Using FLEUR at the PBE level, we search for the biaxial strain in the (0001) plane at which Cu2Pt (P-3m1) attains a Fermi velocity of 7.80 ×10⁵ m/s, to within 0.01 ×10⁵ m/s. The search is restricted to the discrete settings 0, +0.5, +1 and +1.5 %.

An initial run at 0 % yields 8.00 ×10⁵ m/s. With the extreme setting yielding an excessive value in the first run, the remaining candidates all lie on a single side. The subsequent calculation at +0.5 % returns 7.94 ×10⁵ m/s.

The last two runs, joined by a straight line, indicate a setting of about +1.67 %. The nearest available choice is +1.5 %, returning 7.80 ×10⁵ m/s. This value meets the target within the tolerance, and no further calculations are required.